## Crystals that contain selenium: identification of a crystal with a specified formation energy

Target: formation energy of -0.26 eV/atom, within 0.04 eV/atom, among 15 crystals that contain selenium. Method LDA, program VASP 6.6.1, one candidate per run. Earlier calculations give the volume per atom of all candidates. They are collected in the following table.

| candidate | structure | volume per atom (Å³) |
|---|---|---|
| LaY3Se4 | Pm-3m | 23.700 |
| LiAsSe2 | Cm | 19.869 |
| Sn2Se3S | P3m1 | 23.945 |
| InBiSeO2 | I4mm | 16.851 |
| LiSbSe2 | Cm | 22.282 |
| Ga2TeSe | P3m1 | 25.994 |
| Bi2Sb2Te2Se3S | Cm | 27.652 |
| Ta3Pb3SeS5 | P31m | 21.228 |
| AlSe | rock salt | 19.356 |
| TaSeN | P2_1/c | 14.112 |
| Be6TeSe5 | Cm | 17.324 |
| Hg4Se3S | P-43m | 27.314 |
| Hg6TeSe5 | R3 | 29.036 |
| Mg5Te3Se2 | R-3m | 22.894 |
| ReSeS | P-6m2 | 17.463 |

For crystals that contain selenium, a larger volume per atom has mostly been found together with a higher formation energy in earlier results. The next candidate was selected on this basis.

The search begins with Mg5Te3Se2, which gives -1.00 eV/atom. Below target, hence a candidate with a larger volume per atom: Hg6TeSe5 (volume per atom 29.036 Å³) gives -0.17 eV/atom. From a straight line through the latest two points, a volume per atom of about 28.370 Å³ is expected. Bi2Sb2Te2Se3S (27.652 Å³) is calculated next: -0.24 eV/atom. With this result the search ends, since this crystal is the one being looked for.